The aim here is to find the biaxial strain in its plane at which ZrTe2 (single layer) attains a maximum zone-centre phonon frequency without LO shift of 212.23 cm⁻¹, to within 0.50 cm⁻¹. The answer comes from calculations with PBEsol, run in VASP 6.6.1. Within this study, a crystal can be computed at -1.5, -0.75, 0, +0.75 and +1.5 % only.

The first run, at -0.75 %, gives 220.00 cm⁻¹. Because the value is above the target and its trend is not yet known, the next run is placed at 0 %. It gives 217.53 cm⁻¹. The two latest results, joined by a straight line, suggest about +1.61 %. At +1.5 %, the closest available value, the calculation gives 212.52 cm⁻¹. This meets the target within the tolerance, and three runs were needed in all.